Finding the biaxial strain in the (100) plane at which Si3Ge (Fmm2) reaches a target volume per atom

Target: a volume per atom of 21.33 Å³ for Si3Ge (Fmm2), within 0.07 Å³. Setting to vary: biaxial strain in the (100) plane. Each value is calculated with PET-MAD-S 1.6 in UPET. Runs are possible only at -2, -1, 0, +1 and +2 %.

The first run is at +1 %. It gives 22.26 Å³. So far the value is too high. Physics helps here: stretching a crystal usually gives it more volume. The next run therefore uses 0 % and gives 21.93 Å³. Draw a straight line through the last two points. It hits the target near -1.8 %. The next run is at -2 % and gives 21.30 Å³. Close enough. The search stops after three runs.